## Determination of the share of N replaced by Se at which ZrHfN2 (P-6m2) attains a specified density of states near the Fermi level

For ZrHfN2 (P-6m2), runs with PBEsol in VASP were used to locate the share of N replaced by Se that gives a density of states near the Fermi level of 0.257 states/eV per atom ± 0.005 states/eV per atom. Results exist for the settings 0, 5.56, 12.5 and 25 % only. Intermediate settings were not computed.

The search begins at 12.5 %, where the result is 0.288 states/eV per atom.

This is above the target. Since one run does not show which direction to take, a second run is made at 0 %, giving 0.247 states/eV per atom.

A linear estimate from the last two results places the target near 3.0 %. The closest setting, 5.56 %, gives 0.260 states/eV per atom.

This is within the tolerance, and the search ends here.